The volume per atom of crystals of space group P-6m2: finding a match to a target

One at a time, 13 crystals of space group P-6m2 are calculated with MACE-MPA-0+D3(BJ) in MACE until one has a volume per atom of 20.795 Å³, within 0.700 Å³.

The mean atomic mass of each candidate is already known:

| candidate | mean atomic mass (u) |
|---|---|
| GaTe | 98.66 |
| Ga2TeS | 74.78 |
| ZrSiO4 | 30.55 |
| AlGaIn2O6 | 42.23 |
| AlGaIn2S6 | 51.87 |
| WMoS4 | 68.01 |
| K2Hg2SbP | 105.35 |
| K2Hg2SbAs | 112.68 |
| Al2GaInSe6 | 71.23 |
| AlGaIn2Se6 | 80.02 |
| Mg2PBr | 39.87 |
| Ga2InCuO4 | 47.73 |
| In4SeS3 | 79.30 |

The choice is guided by earlier results for crystals of space group P-6m2: where the mean atomic mass is higher, the volume per atom is mostly larger as well.

Calculated first, Al2GaInSe6 gives 24.084 Å³.

This is more than the target, which points toward a lower mean atomic mass. AlGaIn2S6, with 51.87 u, gives 20.592 Å³.

This crystal is the one looked for, found after two runs.